Which of 13 crystals of space group C2/c reaches a mean nearest-neighbour distance of 2.26 Å, within 0.04 Å? We answer by computing candidates in turn with optB88-vdW in CP2K.

We list the candidates together with their known mean atomic masses.

| candidate | mean atomic mass (u) |
|---|---|
| MgAg2 | 80 |
| ZrCl4 | 47 |
| PdP2 | 56 |
| CO2 | 15 |
| HfCl4 | 64 |
| KVSe2 | 62 |
| Ta2O5 | 63 |
| SnO2 | 50 |
| Nb2O5 | 38 |
| TiCl4 | 38 |
| SnCl4 | 52 |
| GeO2 | 35 |
| V2O5 | 26 |

In earlier results for crystals of space group C2/c, a higher mean atomic mass usually accompanies a larger mean nearest-neighbour distance. Candidates are chosen with this in mind.

Our first candidate, CO2, yields 1.39 Å.

The result is too low. We therefore pick a crystal with a higher mean atomic mass: SnCl4, at 52 u. It gives 2.43 Å.

We draw a straight line through the last two results. It places the target near a mean atomic mass of 46 u. The nearest remaining candidate, ZrCl4 at 47 u, gives 2.41 Å.

This exceeds the target. The next candidate has a lower mean atomic mass. We choose TiCl4, with 38 u, which yields 2.27 Å.

With this result inside the tolerance, the search identifies this crystal and stops.